**Biaxial strain in the (11-20) plane required for a target volume per atom in MgZnO2 (R-3m)**

The aim is to find the biaxial strain in the (11-20) plane at which MgZnO2 (R-3m) has a volume per atom of 9.99 Å³, to within 0.02 Å³. Calculations were performed with PBEsol using CP2K 2026.2. Results exist for the settings -1.5, -0.75, 0, +0.75 and +1.5 % only. Intermediate settings were not computed.

A first calculation at 0 % gives 9.78 Å³.

As stretching a crystal usually gives it more volume, and the value obtained so far was too low, the search continued with +0.75 %. The result was 9.88 Å³.

A linear estimate from the last two results places the target near +1.57 %. The closest setting, +1.5 %, gives 9.98 Å³.

The result is close enough to 9.99 Å³, so no further runs are needed. The search took three runs.